Using GLLB-SC in GPAW 26.7.0, the minimum direct gap is calculated for one candidate after another, in order to find which of 8 crystals of space group Pmmn reaches 2.1 eV within 0.1 eV. The structures entering these calculations were taken from an earlier relaxation with PBEsol.

The table below lists the mean atomic mass of each candidate, which is already known.

\begin{tabular}{lr}
\hline
candidate & mean atomic mass (u) \\
\hline
ZnPbS2 & 84 \\
MgZnO2 & 30 \\
V2O5 & 26 \\
MgPbS2 & 74 \\
CdPbS2 & 96 \\
Nb2O5 & 38 \\
ZrHfO4 & 56 \\
Ta2O5 & 63 \\
\hline
\end{tabular}

The choice is guided by earlier results for crystals of space group Pmmn: where the mean atomic mass is higher, the minimum direct gap mostly takes a smaller value.

The search begins with MgZnO2. Its minimum direct gap is calculated to be 5.0 eV. Since the value is too high, a candidate with a higher mean atomic mass is chosen, namely Ta2O5 (63 u). The calculation gives 5.0 eV. The value is too high. Taking CdPbS2 next, whose mean atomic mass is 96 u and thus higher, gives 2.1 eV. The result matches the target of 2.1 eV within the tolerance, so this crystal is the one looked for, found after three runs.